The density of 13 crystals of space group R-3m is calculated one candidate at a time, with optB88-vdW in SIESTA 5.4.2, until one reaches 3.42 g/cm³ within 0.20 g/cm³.

The candidates and their known mean atomic mass are as follows.

```
candidate   mean atomic mass (u)
SnS2                       60.94
GaInN2                     53.14
CaCN2                      20.03
FeCl2                      42.25
RbLuS2                     81.14
NiCu                       61.12
MnBi2Se4                  112.68
Zr2Hf2AsC3                 81.30
NiRu                       79.88
Cd2SeS                     83.96
RbYS2                      59.62
LiTiS2                     29.73
NaTiS2                     33.74
```

Among crystals of space group R-3m, those with a higher mean atomic mass have mostly had a higher density in earlier results, and the search uses this.

The search starts with GaInN2, which gives 7.57 g/cm³.

The value lies above the target, so CaCN2 is chosen for its lower mean atomic mass, 20.03 u. It yields 2.27 g/cm³.

Drawing a straight line through the two most recent results points to a mean atomic mass of roughly 27.21 u. Among the candidates left, LiTiS2 lies closest, at 29.73 u, and its calculation returned 3.07 g/cm³.

Following a linear estimate, the target should lie at a mean atomic mass of about 33.97 u. No remaining crystal is closer to this than NaTiS2, at 33.74 u. Its result is 3.06 g/cm³.

NaTiS2 gives a result further from the target, contrary to the rule of thumb. So more than mean atomic mass matters. Since the value falls short of the target, the next candidate should have a higher mean atomic mass. The choice falls on FeCl2 (42.25 u), which gives 3.35 g/cm³.

FeCl2 meets the target with 3.35 g/cm³, after five runs.